The question is which of 11 crystals of space group P-3m1 reaches a formation energy of -2.54 eV/atom, within 0.10 eV/atom. Each candidate is calculated in turn, with PBE in VASP 6.6.1. The candidates, with their known mean atomic mass:

| candidate | mean atomic mass (u) |
|---|---|
| Mg2SiO4 | 20 |
| Rb2PtSi2 | 84 |
| Ti3V3Al2C4 | 33 |
| Sr2MgNb2PbO9 | 49 |
| Hf2Ta | 179 |
| BaSr2Pb3O9 | 72 |
| TaCr3FeW | 96 |
| Nb4V2C3 | 57 |
| Cs2PdC2 | 79 |
| Ag3Bi2SbS6 | 88 |
| Zr3HfW2N6 | 75 |

Earlier data on crystals of space group P-3m1: mean atomic mass and formation energy mostly rise together. So a higher mean atomic mass points to a higher formation energy. This guides the selection.

Run 1 is for Cs2PdC2. It gives -0.03 eV/atom.

The result is too high. Next is a crystal with a lower mean atomic mass: Ti3V3Al2C4, with 33 u. It gives -0.70 eV/atom.

Too high. So the next candidate has a lower mean atomic mass. This is Mg2SiO4, at 20 u. Result: -2.51 eV/atom.

This is the crystal we were looking for. No further candidate is needed.